### Tuning the band gap of Sr2TiSnO6 (I4/m) by pressure

This section finds the pressure at which the band gap of Sr2TiSnO6 (I4/m) comes to 2.856 eV, within 0.020 eV, using calculations with PBE in VASP. Calculations are available only at 0, 2, 4, 6 and 8 GPa.

A first run at 4 GPa yields 2.990 eV. The value is too high, and a single run does not tell which direction to take, so a second run follows at 2 GPa, giving 2.906 eV.

The last two runs, joined by a straight line, point to about 0.8 GPa. The nearest setting on offer is 0 GPa. It gives 2.817 eV. The settings 0 GPa and 2 GPa are neighbours, and the target of 2.856 eV lies between their results, yet neither result falls within the tolerance. The closer of the two is 0 GPa, with 2.817 eV. A straight line between the two results would reach the target at about 0.9 GPa.